Step by step: reaching a chosen mean nearest-neighbour distance in ZnSnTe2 (single layer) by changing the biaxial strain in its plane

At which biaxial strain in its plane does the mean nearest-neighbour distance of ZnSnTe2 (single layer) reach 2.709 Å, within 0.002 Å? We answer this with calculations using PBEsol in VASP. Runs are available at -1.5, 0, +1.5 and +3 % and at no other settings.

Our starting point is 0 %, which gives 2.693 Å.

The value so far is too low. We know that stretching a crystal usually moves its atoms apart, so the next setting to try is +1.5 %. It gives 2.709 Å.

This result is close enough to the target, so the search stops after two runs.